Goal: a transverse speed of sound of 1.321 km/s, within 0.100 km/s, among 16 crystals of four elements. Method MACE-MPA-0+D3(BJ), program MACE, one crystal per run.

Mean atomic mass is available for every candidate:

| candidate | mean atomic mass (u) |
|---|---|
| MgZn2CdO4 (Amm2) | 41.43 |
| Ba3Zr2SnO9 (P4/mmm) | 57.14 |
| Li2TaNbO6 (R3) | 38.37 |
| AlGaCu2O4 (P-3m1) | 35.97 |
| Sr2SnPbO6 (Fm-3m) | 59.71 |
| Zn4Sn4SbP7 (P1) | 67.18 |
| InSiCN (P3m1) | 42.23 |
| HfSi2GeO8 (P-1) | 36.27 |
| BaMgMnO3 (Imm2) | 44.09 |
| Ta3NbN4O4 (Cm) | 62.98 |
| HfGe2SnO8 (I-4) | 47.54 |
| Al2Ga6P7N (Pm) | 43.95 |
| GaInCu2O4 (P-3m1) | 46.95 |
| Sc2AlGaO6 (R3) | 28.26 |
| Be3Cd3Se5S (P3m1) | 65.93 |
| InAgTeS (P1) | 95.59 |

Previous results for crystals of four elements: higher mean atomic mass, mostly lower transverse speed of sound. Used to order the candidates.

First candidate: Li2TaNbO6. Transverse speed of sound: 3.571 km/s. Too high, so the search moves to a higher mean atomic mass. Zn4Sn4SbP7, with 67.18 u, gives 2.523 km/s. Above target, so higher mean atomic mass next: InAgTeS, mean atomic mass 95.59 u, gives 1.373 km/s. That meets the target of 1.321 km/s, so this crystal is the one looked for. Stopped after three runs.